**Going through crystals of two elements for one with the wanted mean nearest-neighbour distance**

Which of these 11 crystals of two elements has a mean nearest-neighbour distance of 2.70 Å, give or take 0.04 Å? We work through them one by one with r2SCAN runs in GPAW 26.7.0. The candidates with their known mean atomic mass:

| candidate | structure | mean atomic mass (u) |
|---|---|---|
| NbAu | P4/nmm | 145 |
| Be5Au | F-43m | 40 |
| GaAs | rock salt | 72 |
| CsCl | rock salt | 84 |
| GeSn | Fmmm | 96 |
| AgCl | rock salt | 72 |
| Cs2O | R-3m | 94 |
| AlPt | P2_13 | 111 |
| SrO2 | I4/mmm | 40 |
| MgH2 | Pbcn | 9 |
| Zn3As2 | Pn-3m | 69 |

The choice is guided by earlier results for crystals of two elements, where a higher mean atomic mass mostly came with a larger mean nearest-neighbour distance.

1. The first run is CsCl, giving 3.50 Å.
2. Since the value exceeds the target, the next candidate is Be5Au, whose mean atomic mass is lower at 40 u. Its result is 2.28 Å.
3. Going by a linear estimate, the target sits at a mean atomic mass of about 55 u. We ran Zn3As2 (69 u), the closest left, and got 2.53 Å.
4. Too low, so we chose GaAs, with a higher mean atomic mass of 72 u. It gives 2.67 Å.

That matches 2.70 Å within the tolerance, so this is our crystal.